### Picking a crystal with a set Young's modulus from crystals of space group Pmma

The question is which of 10 crystals of space group Pmma has a Young's modulus of 529.11 GPa, within 20.00 GPa. To answer it, the Young's modulus is calculated with PBEsol in the unnamed plane-wave code, one candidate after the other. The table lists the formation energy of each candidate, taken from earlier calculations.

```json
[
  {"candidate": "IrW", "formation energy (eV/atom)": -0.32},
  {"candidate": "ZrTaN2", "formation energy (eV/atom)": -1.53},
  {"candidate": "ZrTaV4", "formation energy (eV/atom)": -0.02},
  {"candidate": "Li2ZnAl", "formation energy (eV/atom)": -0.22},
  {"candidate": "TaNbPd2", "formation energy (eV/atom)": -0.33},
  {"candidate": "TaNbC2", "formation energy (eV/atom)": -0.56},
  {"candidate": "VCrB4", "formation energy (eV/atom)": -0.59},
  {"candidate": "TaMoN2", "formation energy (eV/atom)": -0.82},
  {"candidate": "RuW", "formation energy (eV/atom)": 0.07},
  {"candidate": "TaVB4", "formation energy (eV/atom)": -0.73}
]
```

Within crystals of space group Pmma, those with a higher formation energy have mostly shown a lower Young's modulus in earlier results, and this guides the search. First in line is TaVB4, with a calculated value of 551.62 GPa. This is too high, so a crystal with a higher formation energy is tried next: VCrB4, whose formation energy is −0.59 eV/atom. It gives 511.11 GPa. This crystal is the one that was looked for, and the search ends here.